There are 13 films that contain nitrogen to choose from. The aim is an ionisation energy of 7.41 eV, within 0.07 eV. Candidates are calculated one after the other with HSE06@PBE in GPAW. Before these calculations, all structures were relaxed with PBE. Each candidate's band gap is available from earlier calculations. These values appear in the table that follows.

```
candidate        crystal structure                   film  band gap (eV)
AlGaInN3(11-20)               P3m1                  6.6 Å            2.1
AlB2N3(010)                     Cm                  4.0 Å            2.3
Ge15P2N18(0001)                  –  8 Å, P at the surface            2.1
MgSiN2(11-20)                  R3m                  9.3 Å            2.8
Si2GeN4(010)                P2_1/m                  4.5 Å            1.8
BN(110)                zinc blende                  5.1 Å            4.1
TaNO(010)                   P2_1/c                  7.6 Å            1.8
SiGeN2O(010)                    Cc                  8.6 Å            3.6
ZnGeN2(010)                 Pna2_1                 16.2 Å            2.8
Ge3N4(0001)                      –  8 Å, N at the surface            1.9
NaNO2(010)                    Imm2                  8.2 Å            3.7
GaInN2(010)                 Pmc2_1                  5.9 Å            1.7
GaAlN2(010)                     Cm                  6.3 Å            3.4
```

We draw on earlier results for films that contain nitrogen. In these, a larger band gap usually comes with a higher ionisation energy. The search is guided accordingly.

The starting candidate is TaNO(010). The value obtained is 4.07 eV. The result lies below the target. We therefore turn to a crystal with a larger band gap: NaNO2(010), at 3.7 eV. Its value is 7.49 eV. A straight line through the two latest results suggests a band gap of about 3.7 eV. Since SiGeN2O(010) lies nearest, at 3.6 eV, it is calculated next. The value is 7.47 eV. With this result the target is met. The search ends here.